We search 13 crystals that contain aluminium for a band gap of 4.02 eV, within 0.20 eV, with one PBE calculation in GPAW 26.7.0 per candidate. Before the calculations, each structure was relaxed with PBEsol. Each candidate's mean atomic mass, already known, is listed in the table.

```
candidate,structure,mean atomic mass (u)
AlInAs2,P3m1,72.9
Al3CuPtIr,Pmmm,88.6
Ti2AlRu3,P-3m1,71.0
Y2AlGaO6,R3,37.1
Al4CdCuO8,F-43m,29.4
AlIrMo2,P4/mmm,102.8
AlIn5P6,P-4m2,65.6
Al2O3,Cmcm,20.4
Al2NiPt,Pmn2_1,76.9
TaAlO4,I4_1md,45.3
Al3InAs4,P-43m,61.9
YAl3N4,Pmmm,28.2
Al2GaInS6,R3,43.1
```

Previous results for crystals that contain aluminium link a higher mean atomic mass mostly to a smaller band gap, and the choice is based on this.

First, AlIn5P6 is calculated, giving 0.98 eV. A lower mean atomic mass should raise the result, so YAl3N4 (28.2 u) is calculated next, giving 1.66 eV. This is too low, so a crystal with a lower mean atomic mass follows: Al2O3 (20.4 u), which gives 4.55 eV. Based on the results so far and the search rule, the wanted crystal should have a mean atomic mass between 20.4 u and 28.2 u, but none of the untried candidates falls in this range. The closest result was that of Al2O3, 4.55 eV.